# Going through crystals that contain copper to hit a chosen shear modulus

Out of 11 crystals that contain copper, which one has a shear modulus of 27.5 GPa, within 0.7 GPa? We calculate shear modulus one candidate at a time with PET-MAD-S 1.6 in UPET 0.3.1. Here is the volume per atom of each candidate, from earlier calculations:

| candidate | structure | volume per atom (Å³) |
|---|---|---|
| ZnCu2GeS4 | Aem2 | 18.57 |
| Cu3AuSn4 | Pmma | 19.88 |
| NbCu2Ir | P4/mmm | 14.08 |
| Cu2HgSnTe4 | I-4 | 30.38 |
| ZnCu2GeSe4 | Aem2 | 21.85 |
| YVCu2Si4 | P4mm | 15.06 |
| Al2Cu2TeS3 | C2 | 20.32 |
| GaCuTeS | Cc | 22.66 |
| TiAl2Cu | P3m1 | 15.06 |
| AlCuSeS | P-4 | 19.92 |
| CaCuAs | I4_1md | 20.20 |

So to pick the next candidate, we lean on what earlier results show for crystals that contain copper: those with a larger volume per atom mostly have a lower shear modulus.

We start with Cu2HgSnTe4, and its shear modulus comes out at 17.1 GPa. Too low. Next is ZnCu2GeSe4, whose volume per atom is smaller at 21.85 Å³, and it gives 26.9 GPa. That matches the target of 27.5 GPa within the tolerance, so this crystal is the one we wanted.